This search varies the strain along [100] under uniaxial stress for Ga2PN (P-4m2). The target is a mean nearest-neighbour distance of 2.0968 Å, give or take 0.0010 Å. The calculations use PET-MAD-S 1.6 in UPET. Runs are possible only at -3.6, -2.4, -1.2 and 0 %.

A run at 0 % comes first. It gives 2.1046 Å. The current value is too high. The next setting follows from physics, because stretching a crystal usually moves its atoms apart. We choose -2.4 %. It yields 2.0907 Å. A linear estimate from the last two runs points to about -1.3 %. We run at -1.2 %, the closest setting available. The result is 2.0972 Å. This falls within the tolerance of the target value, 2.0968 Å. The search ends after three runs.